We require a crystal, from 12 crystals of two elements, whose density is 12.19 g/cm³ (tolerance 0.20 g/cm³). Each candidate is calculated in turn with the unnamed plane-wave code at the PBE level. Known values of mean atomic mass for the candidates are as follows.

| candidate | structure | mean atomic mass (u) |
|---|---|---|
| BAs5 | F-43m | 64.24 |
| TiO3 | Pmmn | 23.97 |
| TiB4 | P4/mmm | 18.22 |
| KI6 | P6/mmm | 114.36 |
| Zn2Se3 | R-3m | 73.53 |
| WTe | Immm | 155.72 |
| TiTa2 | Pn-3m | 136.59 |
| Zn3F | P6_3/mmc | 53.78 |
| In3O2 | R-3m | 75.29 |
| Ge2Sn | CdI2 type | 87.99 |
| Sn3Cl2 | P-3m1 | 85.41 |
| Mg5Te | R32 | 41.52 |

Among crystals of two elements, a higher mean atomic mass has generally gone with a higher density in earlier results, and the search is steered accordingly. Starting with TiTa2, the density comes out at 8.97 g/cm³. Next comes WTe, chosen for its higher mean atomic mass of 155.72 u because the last result was too low, and it yields 12.29 g/cm³. The target is met by WTe, at 12.29 g/cm³. The search took two runs.